The question here is at which strain along [1-100] under uniaxial stress the volume per atom of GaInCu2O4 (P-3m1) reaches 12.843 Å³, within 0.010 Å³. We'll answer it with MACE-MPA-0 calculations in MACE. The runs are limited to -2.4, -1.2, 0, +1.2 and +2.4 %, with nothing in between.

Starting at 0 %, we get 12.946 Å³. We know that stretching a crystal usually gives it more volume. With the current value too high, the sensible next step is -1.2 %, and that gives 12.879 Å³.

If you draw a straight line through the last two points, it reaches the target near -1.8 %. So we go to -2.4 %, the closest available, and get 12.813 Å³. At this point there's nothing left to try: -2.4 % and -1.2 % are neighbours, 12.843 Å³ lies between their results, and both are outside the tolerance. The nearer one is -2.4 %, giving 12.813 Å³. A linear estimate places the target at about -1.9 %.